Among 11 crystals that contain niobium, the search is for one with a density of 6.45 g/cm³ within 0.20 g/cm³, using PBE+rVV10L calculations in VASP, one candidate at a time. The following table gives the mean atomic mass of each candidate, which is already known.

| candidate | structure | mean atomic mass (u) |
|---|---|---|
| NbN | zinc blende | 53.5 |
| Ta2NbWGe8 | Pmmm | 101.6 |
| NbVC2 | P4/mmm | 42.0 |
| NbAg | R-3m | 100.4 |
| HfNbCN | P4/mmm | 74.4 |
| NbP | WC type | 61.9 |
| HfNbC2 | P4/mmm | 73.9 |
| LiNbO3 | R-3c | 29.6 |
| NbC | WC type | 52.5 |
| Nb3Ga | Pm-3n | 87.1 |
| NbAg | Cmmm | 100.4 |

Earlier results for crystals that contain niobium show that those with a higher mean atomic mass mostly have a higher density, and this guides the choice.

1. A first calculation, for NbAg (R-3m), yields a density of 9.47 g/cm³.
2. The value lies above the target, so the search turns to a lower mean atomic mass and takes NbP, at 61.9 u. This gives 6.47 g/cm³.

Its value matches the target of 6.45 g/cm³ within the tolerance, so the search ends here.